**Search over biaxial strain in the (0001) plane for a wanted isotopically pure lattice thermal conductivity at 300 K in InAlN2 (R3m)**

Goal: the biaxial strain in the (0001) plane at which InAlN2 (R3m) has an isotopically pure lattice thermal conductivity at 300 K of 87 W/(m K), within 1 W/(m K). Calculations with PET-OMAD-S in UPET. Only -1.6, -0.8, 0, +0.8 and +1.6 % are available as settings.

Beginning at +0.8 %: 68 W/(m K).

Too low. A second run at −0.8 % shows which way to go. It gives 81 W/(m K).

By a linear estimate the target lies at about −1.54 %. Next run at −1.6 %, the nearest setting: 87 W/(m K).

This is within tolerance, and the search ends after three runs.